## Finding a target band gap among crystals of space group R3m

Goal: which of 14 crystals of space group R3m has a band gap of 0.97 eV, within 0.10 eV? Band gap calculated one candidate at a time, with LDA (VWN) in FLEUR MaX-R8.1. Note on geometry. Relaxed earlier with PBEsol, a different method.

Mean atomic mass is already known for every candidate. Listed below.

| candidate | mean atomic mass (u) |
|---|---|
| Al2O3 | 20 |
| Y2ScGaN4 | 44 |
| Ni2CuSn | 75 |
| GaAlAs2 | 62 |
| ZrTaCN | 75 |
| InAu2Sn2Pb | 159 |
| Ge2TeSe | 88 |
| AlBiO3 | 57 |
| VCu3SeS3 | 52 |
| GaSbAs2 | 85 |
| ScAl2GaN4 | 28 |
| Co3PtRh | 95 |
| CdPb3Se2S2 | 120 |
| GeSiC2 | 31 |

For crystals of space group R3m, a higher mean atomic mass mostly goes with a smaller band gap. That is from earlier results. We use it to pick the next candidate.

Began with InAu2Sn2Pb, which gives 0.00 eV. Under target, so lower mean atomic mass next. Candidate Co3PtRh, mean atomic mass 95 u. Result: 0.00 eV. Too low a result points to a lower mean atomic mass, and GaAlAs2, at 62 u, is calculated next, yielding 0.69 eV. Linear estimate for mean atomic mass: 49 u. VCu3SeS3 is closest among those left, with 52 u. Value 0.93 eV. The crystal we looked for is found. The search ends.